Among 11 gallium-doped crystals, we looked for a crystal with a maximum gap near the Fermi level of 1.1 eV, within 0.1 eV. Each candidate was calculated separately with r2SCAN in GPAW 26.7.0. We started from the change in volume per atom of the candidates, which earlier calculations had already provided, as given below.

```
candidate  crystal structure                      defect  change in volume (%)
AlF3                    R-3c  Ga-doped, cell of 32 atoms                   1.2
C                       Ia-3  Ga-doped, cell of 32 atoms                   6.2
Si5Ge7                  P3m1  Ga-doped, cell of 36 atoms                   0.4
Si3Ge                  P-4m2  Ga-doped, cell of 32 atoms                   0.5
ZrSiC2                   R3m  Ga-doped, cell of 28 atoms                   1.3
Si7Ge                     Pm  Ga-doped, cell of 32 atoms                   0.1
Si2GeSn                  R3m  Ga-doped, cell of 28 atoms                  −1.7
GeC                     P3m1  Ga-doped, cell of 30 atoms                   0.5
ZnCdSe2                 P3m1  Ga-doped, cell of 32 atoms                   1.3
SnC              zinc blende  Ga-doped, cell of 32 atoms                  −1.3
ZnTe             zinc blende  Ga-doped, cell of 32 atoms                   1.4
```

Earlier results for gallium-doped crystals showed that those with a larger change in volume per atom mostly had a larger maximum gap near the Fermi level, and this guided the choice of candidates.

We started with Ga-doped ZrSiC2, which gave 1.3 eV. With the result too high, we chose Ga-doped AlF3, whose change in volume per atom of 1.2 % was smaller. Its calculation gave 8.2 eV. With Ga-doped AlF3, the result moved away from the target although the rule of thumb suggested otherwise, so the change in volume per atom was not the only factor at work. The search continued. Since the value was too high, the next candidate had a smaller change in volume per atom. This was Ga-doped Si2GeSn, with a change in volume per atom of −1.7 %, and it gave 0.2 eV. Drawing a straight line through the last two results gave a change in volume per atom of about −1.4 % for the target. We chose Ga-doped SnC, whose change in volume per atom of −1.3 % was nearest among those left, and obtained 1.1 eV. This was the crystal in question, found after four runs.